The candidates are 10 crystals that contain titanium. The goal is a minimum direct gap of 1.8 eV, within 0.1 eV. We calculate the minimum direct gap of one candidate after another, with revTPSS in VASP 6.6.1. Each candidate has a known formation energy from earlier calculations. See the table.

```
candidate     structure  formation energy (eV/atom)
Ca2ZrTiO6        P4/mmm                       -3.12
Sr2ZrTiO6        P4/mmm                       -3.23
ZrTiPb2O6          P4mm                       -2.41
KLaTi2O6         P4/mmm                       -3.09
Mg2ZrTiO6        P4/mmm                       -2.50
TiPtSi     half-Heusler                       -0.89
Li2TiTeO6            R3                       -2.03
TiSi3Ge4          P-43m                        0.26
TiSi3O8            C2/m                       -2.75
TiC         zinc blende                       -0.22
```

We choose by formation energy. For crystals that contain titanium, a higher formation energy has mostly gone with a smaller minimum direct gap.

The calculation for ZrTiPb2O6 comes first. It gives a minimum direct gap of 2.0 eV. Too high. Next is Li2TiTeO6, whose formation energy is higher (-2.03 eV/atom). The result is 2.9 eV. Li2TiTeO6 went the wrong way, against the rule of thumb. The formation energy alone does not decide the result. We continue. A crystal with a higher formation energy was required, since the result was too high. For TiC, with -0.22 eV/atom, the calculation yielded 0.4 eV. The last two results give a straight line. The target lies at a formation energy of about -1.23 eV/atom. Of the candidates left, TiPtSi is closest (-0.89 eV/atom). It gives 1.8 eV. So this is the crystal we wanted. It meets 1.8 eV.